The aim here is to find the biaxial strain in the (11-20) plane that gives Ni (hcp) a minimum optical phonon frequency of 143.64 cm⁻¹, within 0.40 cm⁻¹. All runs use PBEsol, in VASP. Values can be obtained at -2.4, -1.6, -0.8 and 0 %, but not in between.

The search starts at −1.6 %. This gives 146.60 cm⁻¹. This lies above the target. To find the direction, a second run is made at 0 %. The result is 141.38 cm⁻¹. A straight line through the last two points crosses the target at about −0.69 %. The run at −0.8 %, the nearest setting, gives 143.76 cm⁻¹. The result is close enough to the target. The search took three runs.